My aim was to find the pressure for which the basal-plane lattice thermal conductivity at 300 K of NaTlO2 (R-3m) comes to 8.0 W/(m K) with an accuracy of 0.1 W/(m K). I did this with PBEsol in VASP. Only 0, 1.5, 3 and 4.5 GPa could be used as settings in my runs.

I started at 0 GPa and got 6.3 W/(m K). The starting setting was already at the limit of the range, and the value was too low, so only one direction was left to search. The run with 1.5 GPa gave 6.9 W/(m K). I drew a straight line through my last two results, which crosses the target near 4.2 GPa. The nearest setting available was 4.5 GPa, giving 8.0 W/(m K). The result is within the tolerance, which ended the search after three runs.

All of the runs from this section are summarised below in the order they were made.

```
pressure (GPa)  basal-plane lattice thermal conductivity at 300 K (W/(m K))
0                                                                       6.3
1.5                                                                     6.9
4.5                                                                     8.0
```